At what biaxial strain in the (100) plane does ZrSiO4 (I4_1/amd) reach a minimum direct gap of 4.856 eV, to within 0.007 eV? To find out, we run PBE calculations in CP2K at several settings. The geometries going into these calculations come from a prior relaxation with r2SCAN. You can choose from 0, +0.5, +1 and +1.5 %. Other settings cannot be run.

We start at 0 % and get 4.875 eV. With the first run at the end of the range already too high, every remaining candidate lies on one side. The workflow picks +0.5 % and obtains 4.842 eV. The search ends without a match. The target 4.856 eV lies between the results for 0 % and +0.5 %, which are neighbouring settings, but neither result is within the tolerance. The closest is +0.5 %, with 4.842 eV. A straight line between the two results reaches the target at about +0.29 %.